Goal: find one of 10 crystals of two elements with a density of 2.760 g/cm³, within 0.300 g/cm³. Candidates are calculated one by one with PBE in VASP 6.6.1.

Known mean atomic mass of each candidate:

| candidate | mean atomic mass (u) |
|---|---|
| Hf4Cd (Im-3m) | 165.3 |
| Al2Pt (R-3m) | 83.0 |
| SiC2 (P6_3/mmc) | 17.4 |
| Na3F4 (Im-3m) | 20.7 |
| Y2I3 (P-3m1) | 111.7 |
| Hf3H2 (P-3m1) | 107.5 |
| Be5Te (P321) | 28.8 |
| MgS (R3m) | 28.2 |
| MgO (R3m) | 20.2 |
| Si5P3 (P-3m1) | 29.2 |

Earlier results for crystals of two elements show that those with a higher mean atomic mass mostly have a higher density. This guides the choice.

First candidate: Be5Te. Result: 3.962 g/cm³.

Too high. We pick a candidate with a lower mean atomic mass, MgO (20.2 u). The result is 2.743 g/cm³.

The search is complete. This is the crystal it was looking for.